## Screening of crystals of space group Fd-3m for a chosen band gap

We seek, among 11 crystals of space group Fd-3m, a crystal whose band gap equals 3.71 eV to within 0.20 eV. Each candidate is computed in turn with r2SCAN in the unnamed code.

For every candidate, mean atomic mass is known in advance:

\begin{tabular}{lr}
\hline
candidate & mean atomic mass (u) \\
\hline
AlH3 & 7.50 \\
NiO2 & 30.23 \\
LaRu2 & 113.68 \\
Si3N4 & 20.04 \\
GaSi & 48.90 \\
CdIn2O4 & 58.01 \\
Ge & 72.63 \\
NiGe & 65.66 \\
Sb2O3 & 58.30 \\
YFe2 & 66.87 \\
SiO2 & 20.03 \\
\hline
\end{tabular}

The choice of candidates relies on a trend from earlier results for crystals of space group Fd-3m: a higher mean atomic mass mostly goes with a smaller band gap.

1. The calculation for CdIn2O4 comes first and returns 1.57 eV.
2. Next is NiO2, whose mean atomic mass of 30.23 u is lower. Its result is 1.63 eV.
3. A lower mean atomic mass is needed, and AlH3 (7.50 u) is calculated next, returning 3.86 eV.

This crystal is the one sought, and the search ends after three runs.